Calculations with PBEsol, performed in Quantum ESPRESSO, were used to establish at which pressure the elastic constant C12 of NbC (rock salt) came to 130.8 GPa within a tolerance of 0.4 GPa. The calculations were restricted to 0, 2, 4 and 6 GPa, and no other settings were available.

The first run, at 0 GPa, gave 121.9 GPa. Because the opening run sat at an extreme of the range and its result fell short of the target, the search continued from the one side left open. Setting 2 GPa was tried next and yielded 124.8 GPa. A straight line through the last two results reached the target at about 6.1 GPa. The nearest available setting was 6 GPa, which gave 130.6 GPa. This met the target of 130.8 GPa within the tolerance, and no further runs were made.